Which of the crystals of space group Cmmm has the wanted mean nearest-neighbour distance

This search goes through 9 crystals of space group Cmmm for a mean nearest-neighbour distance of 2.080 Å, within 0.010 Å. r2SCAN+D3(BJ)-ATM calculations in the unnamed code treat one candidate at a time.

The table lists the known mean atomic mass for each candidate.

```
candidate	mean atomic mass (u)
SrCaZr2O6	41
ZrHfO4	56
Ba3Ti2SnO9	51
Ta2Se5	108
SnSiO4	35
ScAuF4	53
InAuF4	65
SiGeO4	27
TiIrO4	51
```

The choice is guided by earlier results for crystals of space group Cmmm: where the mean atomic mass is higher, the mean nearest-neighbour distance is mostly larger as well.

The first candidate is InAuF4, with a mean nearest-neighbour distance of 2.129 Å. Too high. Next comes ZrHfO4, with a lower mean atomic mass of 56 u. Result: 2.089 Å. After two runs, ZrHfO4 reaches the target with 2.089 Å.